For CrB2 (P6/mmm), which pressure gives a lattice parameter c of 2.9917 Å, within 0.0050 Å? We answer this with calculations in Quantum ESPRESSO 7.5, using PBE. Only the settings 0, 4, 8 and 16 GPa are available for calculation.

A first calculation at 0 GPa yields 3.0305 Å. So far the result is too high. Given that pressure usually shortens the lattice parameters, the setting on the side indicated is 4 GPa, and it yields 3.0102 Å.

A linear estimate from the last two runs puts the target at roughly 7.6 GPa. We therefore run at 8 GPa, the closest available setting, and obtain 2.9890 Å. That is close enough to the target to count, and the search ends here.